Adjusting the biaxial strain in the (111) plane to obtain a chosen in-plane stress for K2NaAlF6 (Fm-3m)

This study searches for the biaxial strain in the (111) plane that brings the in-plane stress of K2NaAlF6 (Fm-3m) to -1.788 GPa, to within 0.200 GPa, using PBE calculations in CP2K. Only the settings -2, -1, +1 and +2 % were available for the runs.

The search begins at +1 %, with a result of 0.850 GPa.

At this point the result is too high. It is known that more stretching needs more tensile stress. This points the search toward -1 %, where the value is -0.942 GPa.

A linear estimate from the last two results places the target near -1.9 %, so the next run is at -2 %, the closest available setting. It yields -1.887 GPa.

This meets the target of -1.788 GPa within the tolerance, so the search stops after three runs.